The question is which of 13 crystals of space group P4mm has an elastic constant C33 of 96 GPa, within 10 GPa. I calculate the elastic constant C33 for one candidate at a time with PBEsol in VASP 6.6.1. Before starting, I collect the known volume per atom of each candidate from earlier calculations in a table.

| candidate | volume per atom (Å³) |
|---|---|
| BaSrCu2S2F2 | 17.3 |
| Pt2SiGe | 15.0 |
| MnAl2Mo3 | 14.3 |
| K2Ag2TeSe | 27.2 |
| TaAlNiRu | 13.8 |
| Nb2Si2CN | 11.4 |
| CsNbO3 | 17.6 |
| Sr2Cu2SeSF2 | 17.0 |
| NbAlCoRu | 13.6 |
| MoTeO6 | 13.7 |
| Li2Ag2TeSe | 19.7 |
| TiAlNiRu | 13.1 |
| Na2Ag2TeSe | 23.0 |

I guide the choice by a trend seen in earlier results for crystals of space group P4mm: those with a larger volume per atom mostly have a lower elastic constant C33.

I begin with Nb2Si2CN and obtain an elastic constant C33 of 339 GPa. With the result above the target, I go to a larger volume per atom and calculate Li2Ag2TeSe (19.7 Å³). It gives 64 GPa. A straight line through the last two results puts the target at a volume per atom of about 18.7 Å³. Among the remaining candidates, CsNbO3 comes nearest (17.6 Å³). It gives 59 GPa. With CsNbO3, the value moved away from the target. This shows that the volume per atom is not the only thing that counts. I continue. Since the result falls short of the target, I choose Sr2Cu2SeSF2, with a smaller volume per atom of 17.0 Å³. It yields 95 GPa. The result is close enough to 96 GPa, so this crystal is my answer.